Finding a target formation energy among crystals of three elements

Which of 12 crystals of three elements has a formation energy of −1.06 eV/atom, within 0.09 eV/atom? This is answered by calculating the formation energy of one candidate at a time, with SevenNet-0 in SevenNet.

The table below lists the mean nearest-neighbour distance of each candidate, taken from earlier calculations.

| candidate | mean nearest-neighbour distance (Å) |
|---|---|
| AlPO4 (I-4) | 1.5729 |
| Au4PbBi (F-43m) | 3.0292 |
| SnPb3S4 (Cmmm) | 2.9770 |
| ZnNi3B (Pm-3m) | 2.0726 |
| TiGeO4 (P312) | 1.7637 |
| LaAl2Pb2 (P-3m1) | 3.0215 |
| MnNi6Pt (Fm-3m) | 2.5442 |
| Si3Ge3Sn4 (R3m) | 2.5586 |
| Li2CdSn (Heusler) | 2.9212 |
| Al6PN5 (Cm) | 1.9398 |
| HgZnTe2 (I-42d) | 2.7331 |
| Ga2AsP (Ima2) | 2.4060 |

Among crystals of three elements, earlier results suggest that a larger mean nearest-neighbour distance mostly goes with a higher formation energy. The search uses this to choose the next candidate.

1. Ga2AsP is calculated first, with a result of −0.39 eV/atom.
2. That is above the target. The next candidate therefore has a smaller mean nearest-neighbour distance: Al6PN5, at 1.9398 Å, which gives −1.11 eV/atom.

With this result the search is complete. It took two runs in total.